LiAgGeS3 (P2_1): setting the volume per atom by biaxial strain in the (001) plane

Using Quantum ESPRESSO 7.5 with PBE, runs for LiAgGeS3 (P2_1) at different values of biaxial strain in the (001) plane are made until the volume per atom comes within 0.040 Å³ of 21.603 Å³. Runs can be done at -1, 0, +1 and +2 % only.

The search starts at 0 %, which gives 21.860 Å³. Result too high at this point. It is known that stretching a crystal usually gives it more volume. Following that, -1 % was tried and gave 21.628 Å³. This meets the tolerance. Search finished.